The question here is at which biaxial strain in the (0001) plane the density of AlInO3 (R3c) reaches 6.11 g/cm³, within 0.01 g/cm³, and we answer it with PET-OMAD-S calculations in UPET. The calculations can only be carried out at -1.6, -0.8, 0, +0.8 and +1.6 %, so the answer has to come from among these settings.

Starting from 0 %, the result is 6.17 g/cm³. Our current value is too high. Physics points the way here: stretching a crystal usually lowers its density. Following that, we moved to +1.6 % and obtained 6.05 g/cm³.

A linear estimate based on the last two runs suggests about +0.80 %, so the next run is at +0.8 %, which comes out at 6.11 g/cm³. This meets the tolerance, and the search is finished.